## Search for the strain along [010] under uniaxial stress at which TaAsO (P2_1/c) reaches a set volume per atom

Using CP2K with optB88-vdW, I determine at which strain along [010] under uniaxial stress the volume per atom of TaAsO (P2_1/c) is 15.745 Å³, to within 0.004 Å³. The protocol allows runs at -0.5, 0, +0.5 and +1 % and at no other settings.

Run 1 is at +1 %. It gives 15.796 Å³.

The result so far is too high. Since stretching a crystal usually gives it more volume, I move to 0 %, which gives 15.745 Å³. This is close enough to 15.745 Å³, so no further run is needed.